Which of 12 crystals that contain zinc has a refractive index at 589 nm with excitons of 2.757, within 0.040, is determined by calculating the refractive index at 589 nm with excitons for one candidate at a time with HSE06+BSE in VASP. The calculations were performed on structures relaxed in advance with r2SCAN.

For every candidate, the mean atomic mass is available in advance, as listed here.

| candidate | structure | mean atomic mass (u) |
|---|---|---|
| ZnBeS2 | R3m | 34.63 |
| ZnGeO3 | R-3 | 37.20 |
| MgZn2O3 | Cmc2_1 | 33.84 |
| HfZnF6 | R-3 | 44.73 |
| Mg3ZnO4 | Cmmm | 25.29 |
| TiZnF6 | R-3 | 28.40 |
| Zn3BeSe4 | P-43m | 65.13 |
| Mg6ZnO7 | I4/mmm | 23.09 |
| SrZnO2 | Cmcm | 46.25 |
| La2ZnSiO6 | R-3 | 46.73 |
| Zn4SeS3 | P-43m | 54.58 |
| MgZn3O4 | Pmmm | 35.56 |

Among crystals that contain zinc, a higher mean atomic mass has mostly gone with a higher refractive index at 589 nm with excitons in earlier results. The choice of candidate is guided by this. Calculation of the first candidate, La2ZnSiO6, yields 2.174. A higher mean atomic mass is sought because the last value is too low. The candidate Zn3BeSe4 (65.13 u) is taken and gives 2.779. This is the crystal that was looked for. The search is concluded after two runs.